## Adjusting the biaxial strain in the (0001) plane to set the minimum direct gap of ZnS (wurtzite)

We seek the biaxial strain in the (0001) plane at which ZnS (wurtzite) has a minimum direct gap of 2.097 eV, to within 0.010 eV, and determine it with LDA calculations in VASP 6.6.1. Calculations are available only at the following settings: 0, +1, +2 and +3 %.

A first calculation at 0 % yields 2.199 eV. A value that is too high at the very edge of the range leaves only one side to search. Of the settings on that side, +1 % comes next. It gives 2.181 eV. The direction was right but the distance too small. The next run, at +2 %, gives 2.094 eV. This is close enough to the target, and no further run is needed. Between the runs, interpolation puts the point where the value is exactly 2.097 eV at about +1.97 %.

All runs discussed so far are collected in the following table, in the order in which they were carried out.

\begin{tabular}{lr}
\hline
strain (\%) & minimum direct gap (eV) \\
\hline
0 & 2.199 \\
1 & 2.181 \\
2 & 2.094 \\
\hline
\end{tabular}